We look for the pressure at which CoRuSi4 (R-3m) has a volume per atom of 13.59 Å³, within 0.03 Å³, using PBEsol calculations in VASP. Calculations are available only at the following settings: 0, 2, 4 and 8 GPa.

A first calculation at 4 GPa yields 13.34 Å³. So far the result is too low. It is known that pressure lowers the volume per atom. The search therefore continues with 0 GPa and obtains 13.61 Å³. That falls within the tolerance, which ends the search. It took two runs in total.